Calculations with MACE-MPA-0 in MACE are made one candidate at a time to find which of 13 crystals that contain lithium has a Young's modulus of 118.8 GPa, within 3.0 GPa. Previously calculated values of mean nearest-neighbour distance are as follows.

| candidate | mean nearest-neighbour distance (Å) |
|---|---|
| Ca2LiTl (Heusler) | 3.35 |
| Ba2LiReO6 (Fm-3m) | 2.14 |
| Li4IBr3 (Pm-3m) | 2.84 |
| Li4MgRh2Pb (R3m) | 2.72 |
| Li4MgP2 (R-3m) | 2.50 |
| RbLiTaNbO6 (R3m) | 2.01 |
| Cs2LiGaI6 (P4/mmm) | 3.10 |
| LiTaNbAgO6 (R3) | 1.99 |
| LiGaAgPt (F-43m) | 2.72 |
| LiMg2InS4 (I-42m) | 2.46 |
| LiGaSeS (P3m1) | 2.57 |
| NaLi2Ga3Se3S3 (P31m) | 2.58 |
| LiLu4AlTe8 (F-43m) | 2.80 |

In earlier results for crystals that contain lithium, the Young's modulus is mostly lower when the mean nearest-neighbour distance is larger. This relation is used to select the next candidate.

For LiGaAgPt, the first candidate, the Young's modulus comes out as 37.1 GPa. Too low. Moving to a smaller mean nearest-neighbour distance, the next candidate is LiTaNbAgO6 (1.99 Å), with a result of 128.1 GPa. Linear estimation from the last two results places the target near a mean nearest-neighbour distance of 2.06 Å. The closest remaining candidate is RbLiTaNbO6, at 2.01 Å, which gives 99.3 GPa. The search ends without a match. From the results so far and the rule that guided the search, the wanted crystal should have a mean nearest-neighbour distance between 1.99 Å and 2.01 Å, but none of the untried candidates lies in that interval. The closest result was that of LiTaNbAgO6, at 128.1 GPa.